# Searching crystals that contain boron for a chosen mean nearest-neighbour distance

The search covers 11 crystals that contain boron, looking for one with a mean nearest-neighbour distance of 2.058 Å, within 0.020 Å. Each candidate is calculated separately with LDA in GPAW 26.7.0. The following table lists the known mean atomic mass of each candidate.

```
candidate     structure  mean atomic mass (u)
GaBP2              P3m1                    36
AlB3N4            P-43m                    14
CoB           NiAs type                    35
CeB3C3              R3m                    30
NiB                Pnma                    35
Ga3BAs4           P-43m                    65
GaB2SbAs2         I-4m2                    60
GaBP2             P-4m2                    36
VBC               P-6m2                    25
AlGa2In2BAs6         Cm                    71
GaBAsN             P3m1                    42
```

Earlier results for crystals that contain boron show that those with a higher mean atomic mass mostly have a larger mean nearest-neighbour distance. This guides the choice of the next candidate. For Ga3BAs4, the first candidate, the result is 2.241 Å. That is too high, so the next candidate should have a lower mean atomic mass: GaB2SbAs2, at 60 u. It gives 2.195 Å. A straight-line estimate from the last two runs calls for a mean atomic mass of around 45 u. Next comes GaBAsN, the nearest remaining candidate at 42 u, which gives 2.062 Å. That is close enough to the target to end the search, after three runs, with this crystal.